The task: find, among 11 crystals of three elements, a crystal whose density of states at the Fermi level is 0.08 states/eV per atom within 0.02 states/eV per atom. We run rVV10 in the unnamed code, one candidate at a time.

Earlier calculations give the volume per atom of each candidate. The table below lists them.

```
candidate	structure	volume per atom (Å³)
AlBSb2	P-6m2	29.93
TaMoTe4	P-6m2	27.40
TiSeS	P3m1	21.07
Sn2Sb2O5	P-3m1	16.56
V3Se2S4	P-3m1	18.78
Cd4Se3S	P4/mmm	23.33
Mo3Se2S4	P-3m1	19.33
Ti3Se2S4	P-3m1	20.60
Mn2PBr	P3m1	22.37
Ge2Sb2O5	P-3m1	15.23
Mn2SbBr	P3m1	25.22
```

Earlier results for crystals of three elements show that those with a larger volume per atom mostly have a higher density of states at the Fermi level. We use this to choose the next candidate.

1. We start with V3Se2S4: 0.49 states/eV per atom.
2. Too high. We move to a smaller volume per atom and take Ge2Sb2O5, with 15.23 Å³, which gives 0.09 states/eV per atom.

This is the crystal we were after, found after two runs.